# Biaxial strain in the (010) plane required for a given density of CdHgTeSe (Pmm2)

Calculations with r2SCAN in VASP determine which biaxial strain in the (010) plane brings the density of CdHgTeSe (Pmm2) to 6.91 g/cm³, within 0.02 g/cm³. For this search, runs are limited to -4.5, -3, -1.5 and 0 %.

The first run, at 0 %, gives 6.68 g/cm³. So far the result is too low. It is known that stretching a crystal usually lowers its density. The next setting is therefore -3 %, and it yields 6.90 g/cm³. That lies within the tolerance, so no further run is needed. Total: two runs.